At which biaxial strain in the (110) plane does the strain normal to the plane of InBN2 (P-4m2) come to 0.481 %, within 0.100 %? This is answered with PBEsol in VASP. Runs are available only at -1, -0.5, +0.5 and +1 %.

The first setting is +1 %. It gives -1.049 %.

So far the value is too low. It is known that a crystal that is stretched in a plane usually gets thinner across it. The search therefore moves to -0.5 %, which gives 0.517 %.

This is within the tolerance. The search ends here.

Between the runs, an interpolation gives -0.466 % as the setting for exactly 0.481 %.